Goal: find among 16 crystals of space group R-3m a crystal whose elastic constant C33 is 153 GPa, within 20 GPa. Each candidate was calculated separately with PBEsol in VASP. Values of mean nearest-neighbour distance for all candidates were available from earlier calculations:

| candidate | mean nearest-neighbour distance (Å) |
|---|---|
| NaSbS2 | 2.786 |
| ZnGeN2 | 2.078 |
| SrCa3O4 | 2.422 |
| SrHgO2 | 2.109 |
| TlBiTe2 | 3.188 |
| Cd | 3.007 |
| YTlTe2 | 3.144 |
| Cs2Pb2O3 | 2.465 |
| ZrTaC2 | 2.254 |
| RbYO2 | 2.447 |
| RbLaSe2 | 3.115 |
| CdSnSe2 | 2.871 |
| Hf2Ni3S2 | 2.341 |
| ZnPbSe2 | 2.768 |
| Sb | 2.931 |
| Ti2GaC | 2.271 |

Earlier results for crystals of space group R-3m showed that those with a larger mean nearest-neighbour distance mostly have a lower elastic constant C33. This guided the choice of candidates.

The first candidate was Hf2Ni3S2, and its elastic constant C33 came out as 291 GPa. This was too high, so a crystal with a larger mean nearest-neighbour distance came next: NaSbS2, whose mean nearest-neighbour distance is 2.786 Å. It gave 65 GPa. Too low. The next candidate, Cs2Pb2O3, had a smaller mean nearest-neighbour distance of 2.465 Å and came out at 38 GPa. Against the rule of thumb, Cs2Pb2O3 took the result further from the target. The mean nearest-neighbour distance alone did not decide it, and we continued. Since the result was too low, we chose SrCa3O4, with a smaller mean nearest-neighbour distance (2.422 Å). Its result was 207 GPa. Since the result was too high, we chose RbYO2, with a larger mean nearest-neighbour distance (2.447 Å). Its result was 155 GPa. This crystal met 153 GPa, which ended the search after five runs.